Question: at which biaxial strain in the (10-10) plane does the mean nearest-neighbour distance of BN (wurtzite) reach 1.5669 Å, within 0.0001 Å? Answered with PET-OMat-S calculations in UPET 0.3.1. The available settings are -1, 0, +1 and +2 %, and no runs can be made at other values.

Starting at 0 %, the result is 1.5662 Å. So far the result is too low. Because stretching a crystal usually moves its atoms apart, the search moves to +2 %. The result there is 1.5669 Å. That is near enough to 1.5669 Å, so the search ends after two runs.